In this exercise we look among 12 crystals that contain selenium for one with a minimum direct gap of 1.2 eV, within 0.1 eV. The minimum direct gap is calculated for one candidate at a time with mBJ in VASP 6.6.1. The crystal structures used here had been relaxed beforehand with r2SCAN. To guide the choice, the table below lists the mean atomic mass of each candidate, which is already known.

| candidate | structure | mean atomic mass (u) |
|---|---|---|
| Re2MoSe4 | P1 | 112.04 |
| ZnCu2GeTe2Se2 | P1 | 84.78 |
| Cd2Hg2TeSeS2 | Amm2 | 112.09 |
| Ge4Sn4Te7Se | Cm | 108.60 |
| AlGaCu2Te2Se2 | C2 | 79.62 |
| CuBSe2 | I-42d | 58.07 |
| Cd8Te5Se3 | Pm | 110.89 |
| MgHgTeSe | R3m | 107.87 |
| CuAgSe | Cmcm | 83.46 |
| Zn2BeSeS2 | I-4m2 | 47.14 |
| SrCa2Se3 | P-3m1 | 67.45 |
| Mg2Hg2SeS3 | P3m1 | 78.12 |

Earlier results for crystals that contain selenium show that those with a higher mean atomic mass mostly have a smaller minimum direct gap, and we use this to guide the choice of candidates. We start with Ge4Sn4Te7Se, whose minimum direct gap comes out as 0.6 eV. Since we are below the target, the next candidate should have a lower mean atomic mass. We choose MgHgTeSe, whose mean atomic mass is 107.87 u, and get 0.8 eV. Too low. A crystal with a lower mean atomic mass should bring us closer, so we try ZnCu2GeTe2Se2 with 84.78 u, which gives 0.5 eV. Contrary to the rule of thumb, ZnCu2GeTe2Se2 takes us further from the target. Clearly the mean atomic mass does not decide everything, and the search goes on. Because the value is below the target, we look for a lower mean atomic mass and take SrCa2Se3 (67.45 u). Its result is 3.7 eV. From the last two results, a linear estimate gives a mean atomic mass of roughly 80.99 u. Among the candidates left, AlGaCu2Te2Se2 is nearest with 79.62 u. The result is 1.2 eV. This is the crystal we wanted, found after five runs.